### Adjusting pressure to reach a target mean nearest-neighbour distance for AlInO3 (cubic perovskite)

This section determines the pressure for which the mean nearest-neighbour distance of AlInO3 (cubic perovskite) is 1.9882 Å within 0.0020 Å. All runs use PBE in SIESTA 5.4.2. Runs are available at 0, 3, 6 and 9 GPa and at no intermediate or further settings.

The first run, at 0 GPa, gives 2.0177 Å.

So far the result is too high. From physics, pressure usually brings the atoms closer together. Accordingly, 6 GPa was run next, and it gave 1.9970 Å.

A straight line through the last two runs reaches the target at about 8.6 GPa. The nearest available setting is 9 GPa, which gives 1.9877 Å.

This meets the target: at 9 GPa, the value is 1.9877 Å.